Which of 11 crystals of space group P6_3/mmc has a mean nearest-neighbour distance of 2.8492 Å, to within 0.0400 Å? The mean nearest-neighbour distance is obtained candidate by candidate from PBEsol calculations in VASP 6.6.1.

For each candidate, the mean atomic mass is available in advance:

| candidate | mean atomic mass (u) |
|---|---|
| MgSn3 | 95 |
| Zr2NbC | 72 |
| RbO | 51 |
| TiCuN2 | 35 |
| KLiO2 | 20 |
| LaCuO2 | 59 |
| SrCuP | 61 |
| YIn3C3 | 67 |
| SrAgAs | 90 |
| InCuO2 | 53 |
| SrAl2As2 | 58 |

Among crystals of space group P6_3/mmc, a higher mean atomic mass has in earlier results mostly gone together with a larger mean nearest-neighbour distance, and the selection follows this relation.

For the first candidate, Zr2NbC, the calculation gives 2.4800 Å. As the result falls short of the target, the next candidate has a higher mean atomic mass. This is SrAgAs, at 90 u, which gives 2.8348 Å. This crystal is therefore the one sought, and the search ends.